To find a crystal with a minimum optical phonon frequency of 18.86 cm⁻¹ (tolerance 4.00 cm⁻¹) among 14 crystals of space group P4mm, we calculated candidates individually with PBEsol in VASP 6.6.1.

The bulk modulus of each candidate, known from earlier calculations, is listed in the following table.

```
candidate,bulk modulus (GPa)
Na2Zn2SiSe,39.1
NiPtSiGe,176.5
Mo2Si3Ge,208.3
Pt2SiGe,182.3
Al3CoNiRh,189.8
Na2Zn2SeC,28.1
CuAgIrRu,214.3
CsTlICl,11.9
TiSnO3,76.9
TaAlCoIr,243.2
Sr2H2BrCl,39.6
TiTaAlRu,160.1
NaLiCu2Se2,36.9
SrHfSb2Te2,59.0
```

Earlier results for crystals of space group P4mm show that those with a higher bulk modulus mostly have a higher minimum optical phonon frequency, and this trend guided the choice of candidates.

The first candidate, NaLiCu2Se2, gives a minimum optical phonon frequency of 64.85 cm⁻¹. Being too high, the value calls for a lower bulk modulus. For CsTlICl, with 11.9 GPa, the result is 20.74 cm⁻¹. The search among crystals stopped here, with the sought crystal identified after two runs.